It was to be determined which of 15 crystals that contain nitrogen has a band gap of 1.225 eV within 0.100 eV. Candidates were calculated one after the other using FLEUR MaX-R8.1 at the PBEsol level.

For all candidates, the mean atomic mass was known beforehand. The values are given below.

```
candidate,mean atomic mass (u)
Al2GaP2N (P3m1),33
ZrTiN2 (C2/m),42
Si2GeN4 (P2_1/m),26
YScN2 (R3m),40
Zr2HfNb2N5 (R3m),62
Si5GeN8 (R-3m),23
GaBPN (P3m1),31
TaVN2 (Imm2),65
GdN (zinc blende),86
ZrHfTi2N4 (C2/m),53
Al2InAsN2 (P3m1),45
Sc4GaN5 (R-3m),32
Al2InN3 (P3m1),35
Mn3GaN (Pm-3m),50
GaBN2 (P3m1),27
```

For crystals that contain nitrogen, it was found earlier that the band gap is mostly smaller where the mean atomic mass is higher. This trend is used in selecting candidates.

A first calculation for ZrHfTi2N4 gave 0.000 eV. The value falls short of the target. Accordingly, Al2InN3, whose mean atomic mass is lower at 35 u, was calculated next and yielded 1.159 eV. This crystal meets the tolerance and is recorded as the result of the search, which required two runs.